## Search among films that contain osmium by surface energy

Among 11 films that contain osmium, a crystal with a surface energy of 0.847 J/m² within 0.060 J/m² is sought. The surface energy is calculated for one candidate at a time, with PET-OMat-S in UPET 0.3.1.

For each candidate, the mean nearest-neighbour distance has been obtained in earlier calculations. The values are as follows.

| candidate | crystal structure | film | mean nearest-neighbour distance (Å) |
|---|---|---|---|
| OsSbSe(001) | P2_1/c | 11.8 Å | 2.4913 |
| OsSbS(001) | P2_1/c | 11.6 Å | 2.4020 |
| OsSi(001) | P2_13 | 4.7 Å | 2.4272 |
| ThOs2Si2(100) | I4/mmm | 8.4 Å | 2.5175 |
| Ba2CaOsO6(110) | Fm-3m | 11.9 Å | 2.1457 |
| OsSe2(001) | Pa-3 | 8.9 Å | 2.4216 |
| HfOs2(10-10) | P6_3/mmc | 13.5 Å | 2.6715 |
| RuOsB4(110) | Pmm2 | 4.9 Å | 1.8547 |
| ScOs2(10-10) | P6_3/mmc | 13.4 Å | 2.6545 |
| Al2RhOs(110) | Heusler | 12.7 Å | 2.5796 |
| ZrOs2(10-10) | P6_3/mmc | 13.4 Å | 2.6803 |

Earlier results for films that contain osmium show that those with a larger mean nearest-neighbour distance mostly have a higher surface energy. For films that contain osmium, this is used to guide the choice. For OsSbS(001), the first candidate, a surface energy of 1.184 J/m² is obtained. A smaller mean nearest-neighbour distance is sought because the last value is too high. The candidate Ba2CaOsO6(110) (2.1457 Å) is taken and gives 0.885 J/m². This crystal is therefore the one sought, and the search ends after two runs.